## Picking from crystals that contain aluminium by band gap

Among 9 crystals that contain aluminium I want to find one with a band gap of 1.422 eV, within 0.200 eV. The band gap is computed with r2SCAN in VASP for one candidate after another.

From earlier calculations I already know the mean nearest-neighbour distance of each candidate:

| candidate | mean nearest-neighbour distance (Å) |
|---|---|
| Nb2Al3C4 (P6_3/mmc) | 2.06 |
| AlGaO3 (R3c) | 1.88 |
| Al2GaInSb3As (Pm) | 2.60 |
| Al2GaIn3Sb6 (P31m) | 2.71 |
| Al4CO4 (Cmc2_1) | 1.80 |
| Sc2AlGaS6 (Cm) | 2.38 |
| AlB2PN2 (I-4m2) | 1.77 |
| Al3SbAs2 (C222) | 2.50 |
| ScAlCu2O4 (C2/m) | 1.88 |

Among crystals that contain aluminium, a larger mean nearest-neighbour distance has mostly gone with a smaller band gap in earlier results, so I let that steer the search.

For Al4CO4, the first candidate, I find 4.357 eV. That is too high, so I turn to a crystal with a larger mean nearest-neighbour distance: Al3SbAs2, at 2.50 Å. It gives 1.264 eV. Al3SbAs2 meets the target of 1.422 eV with 1.264 eV, after two runs.